## Biaxial strain in the (0001) plane needed for a given maximum zone-centre phonon frequency without LO shift in SiGe3 (R3m)

We search for the biaxial strain in the (0001) plane that brings the maximum zone-centre phonon frequency without LO shift of SiGe3 (R3m) to 405 cm⁻¹. The tolerance is 1 cm⁻¹. All runs use PBEsol in VASP. The settings available for runs are -2.25, -1.5, -0.75 and 0 %, and no others.

First run: at 0 %, the value is 392 cm⁻¹.

The first run sat at the edge of the available settings. Its value came out too low. All remaining candidates lie on one side, and −1.5 % is next. It yields 405 cm⁻¹. This falls within the tolerance of the target value, 405 cm⁻¹. The search ends after two runs.